For Ca2FeCuO4 (P4/mmm), a mean nearest-neighbour distance of 2.14 Å is wanted, within 0.01 Å. The biaxial strain in the (001) plane that gives it is found from PBE+rVV10L calculations in VASP. The runs are limited to 0, +1.2, +2.4 and +3.6 %.

The search is started at 0 %. The result is 2.07 Å.
The present value is too low. The side to search is set by a known relation: stretching a crystal usually moves its atoms apart. Accordingly +1.2 % is used. It yields 2.09 Å.
The target is placed at about +4.2 % by a straight line through the last two runs. The run at +3.6 %, the nearest setting, gives 2.13 Å.
The tolerance is met, so no further runs are needed.